Search among crystals of space group Im-3m that contain chlorine for a target density

This search looks among 9 crystals of space group Im-3m that contain chlorine for a density of 3.961 g/cm³, within 0.070 g/cm³, calculating one candidate at a time with PBEsol in Quantum ESPRESSO.

For every candidate, the mean atomic mass is known in advance:

| candidate | mean atomic mass (u) |
|---|---|
| K4BrCl3 | 42.83 |
| K4Br3Cl | 53.94 |
| CsRb3Cl4 | 66.39 |
| Cs3RbCl4 | 78.25 |
| Y3BiCl12 | 56.32 |
| Cs4ICl3 | 95.61 |
| Cs4I3Cl | 118.47 |
| Cs4ZnCl6 | 73.61 |
| YBi3Cl12 | 71.33 |

Guiding the choice here is a trend from earlier results for crystals of space group Im-3m that contain chlorine, in which a higher mean atomic mass mostly comes with a higher density.

The search begins with K4BrCl3, which gives 2.633 g/cm³. Cs3RbCl4 follows, as its mean atomic mass of 78.25 u is higher and the last result was too low. The result is 3.981 g/cm³. The search is complete, since this crystal's result is within the tolerance.